This search varies the shear strain ε_xz for GaN (wurtzite). The target energy above the undeformed crystal is 1.3 meV/atom, within 0.3 meV/atom. Each run is a calculation with PBE in the unnamed plane-wave code. The choice of setting is limited to +0.33, +0.67, +1, +1.33, +1.67 and +2 %.

The search starts at +2 %. The result is 5.3 meV/atom. Result so far: too high. From physics, the energy rises as the crystal is deformed further. The search therefore continues with +1 %, which gives 1.3 meV/atom. The result is close enough to the target. No further run is needed.